Identification of a crystal of prescribed density among crystals that contain copper

Calculations with PET-MAD-S 1.6 in UPET were performed for one candidate at a time, in order to identify among 14 crystals that contain copper one whose density is 6.206 g/cm³, within 0.500 g/cm³. Known values of mean atomic mass for the candidates are given in the table.

| candidate | mean atomic mass (u) |
|---|---|
| TiAl2Cu (P4/mmm) | 41.3 |
| CuAu4 (R-3m) | 170.3 |
| AlCu2Pt (P-3m1) | 87.3 |
| In4Cu (Ccce) | 104.6 |
| CuAuPt2 (Heusler) | 162.7 |
| LiCu4As2P (P4/mmm) | 55.2 |
| Cu2BrCl (Amm2) | 60.6 |
| Cu5Au (P2/m) | 85.8 |
| NiCu2Sn (Pmmn) | 76.1 |
| CuBiO2 (Immm) | 76.1 |
| CuPS (Pnma) | 42.2 |
| CuO (wurtzite) | 39.8 |
| KInCuS3 (Imm2) | 52.3 |
| CuAgHgI4 (P222) | 125.7 |

Among crystals that contain copper, a higher mean atomic mass has been found in earlier results to go mostly with a higher density, and the choice of candidates was guided accordingly.

The search was begun with Cu5Au, for which 11.229 g/cm³ was obtained. A crystal with a lower mean atomic mass was needed after this high value, and CuO, at 39.8 u, was calculated, giving 5.904 g/cm³. This crystal is thus the one that was looked for, and no further candidates were calculated.